Target: volume per atom of ZnSnO3 (R32) equal to 11.527 Å³ (tolerance 0.020 Å³). Varied: biaxial strain in the (0001) plane. Method: PBEsol+D3, SIESTA. Runs exist for -2, -1, 0, +1 and +2 % only. Other settings are not covered.

Starting value: 11.406 Å³ at 0 %.

The current value is too low. Since stretching a crystal usually gives it more volume, the next setting is +1 %, which gives 11.526 Å³.

This value meets the target within the tolerance, and the search is finished after two runs.